Adjusting the share of Sb replaced by As to obtain a chosen lattice parameter a for FeSbS (P2_1/c)

The aim is to find the share of Sb replaced by As at which the lattice parameter a of FeSbS (P2_1/c) reaches 5.91 Å, within 0.02 Å. Calculations with PET-OMat-S in UPET are used to answer this. Only the settings 0, 25, 50, 75 and 100 % were available for the runs.

The first run, at 100 %, gives 5.74 Å. The opening run sat at one end of the available settings, and the value it produced was too low. The remaining candidates all lie on one side, so 50 % comes next. Its result is 5.91 Å. The value is close enough to the target, and the search ends after two runs.